# Screening of crystals that contain antimony for a target estimated Vickers hardness

An estimated Vickers hardness of 10.01 GPa, within 0.20 GPa, is sought among 15 crystals that contain antimony. For this purpose, the candidates are calculated individually with UPET 0.3.1 at the PET-OMAD-S level. Values of bulk modulus from earlier calculations are given below for all candidates.

```json
[
  {"candidate": "Al4SbAs3", "structure": "I-42m", "bulk modulus (GPa)": 62},
  {"candidate": "AlGa2SbAs2", "structure": "I-4m2", "bulk modulus (GPa)": 58},
  {"candidate": "AlGa3In2Sb6", "structure": "P31m", "bulk modulus (GPa)": 45},
  {"candidate": "Al4SbP2N", "structure": "P-4m2", "bulk modulus (GPa)": 89},
  {"candidate": "Ga4SbAs2P", "structure": "I-42m", "bulk modulus (GPa)": 63},
  {"candidate": "Ga4SbAsP2", "structure": "Cm", "bulk modulus (GPa)": 66},
  {"candidate": "Al3Ga2Sb4As", "structure": "Cm", "bulk modulus (GPa)": 52},
  {"candidate": "Ga4SbAs2P", "structure": "R3m", "bulk modulus (GPa)": 62},
  {"candidate": "GaB2SbP2", "structure": "P3m1", "bulk modulus (GPa)": 106},
  {"candidate": "Ga2In2Sb3P", "structure": "P-42m", "bulk modulus (GPa)": 50},
  {"candidate": "Al4SbAsP2", "structure": "P-42m", "bulk modulus (GPa)": 69},
  {"candidate": "Al5SbAs2P2", "structure": "R3m", "bulk modulus (GPa)": 68},
  {"candidate": "GaBSbP", "structure": "P3m1", "bulk modulus (GPa)": 87},
  {"candidate": "Al2B4Sb2AsP3", "structure": "Cm", "bulk modulus (GPa)": 101},
  {"candidate": "Al2In2Sb3As", "structure": "Fmm2", "bulk modulus (GPa)": 50}
]
```

In earlier results for crystals that contain antimony, the bulk modulus and the estimated Vickers hardness mostly increase together. This relation, limited to crystals that contain antimony, served as a guide in the search.

For Ga2In2Sb3P, the first candidate, the estimated Vickers hardness is calculated to be 3.45 GPa.

This result is too low, so a crystal with a higher bulk modulus is taken next: Al2B4Sb2AsP3, with a bulk modulus of 101 GPa. It gives 9.06 GPa.

As the value falls short of the target, a candidate with a higher bulk modulus is chosen, namely GaB2SbP2 (106 GPa), which yields 10.04 GPa.

This crystal is thus the one sought, and no further candidates were calculated. In total, three runs were made.